Calculations with PBEsol in VASP 6.6.1 were made to find at which strain along [100] under uniaxial stress the volume per atom of ZnCdTe2 (P-4m2) would come to 30.788 Å³, with a tolerance of 0.009 Å³. Only the settings -1.5, -1, -0.5 and 0 % were open to calculation.

The value obtained in the first run, at 0 %, was 30.963 Å³. The value obtained so far was too high. Since stretching a crystal usually gives it more volume, the next run used -0.5 %, which gave 30.904 Å³. By a linear estimate through the last two points, the target lay at about -1.48 %. At -1.5 %, the nearest setting that could be used, the result was 30.782 Å³. The result was therefore close enough to the target of 30.788 Å³, and no further runs were made.